**Finding the pressure at which ZrTi2N3 (P-3m1) reaches a target volume per atom**

Which pressure gives ZrTi2N3 (P-3m1) a volume per atom of 10.35 Å³, allowing 0.02 Å³? The answer comes from calculations with PET-OMat-S, run in UPET. Runs can only be done at 0, 2.5, 5 and 7.5 GPa. Nothing in between is available.

We start at 0 GPa and obtain 10.47 Å³. The value so far is too high. Since pressure lowers the volume per atom, the next run moves to 5 GPa, which gives 10.27 Å³.

The linear estimate from the last two runs puts the target near 3.0 GPa. We run at 2.5 GPa, the closest setting, and obtain 10.36 Å³. The target of 10.35 Å³ is met within the tolerance, and the search finishes after three runs.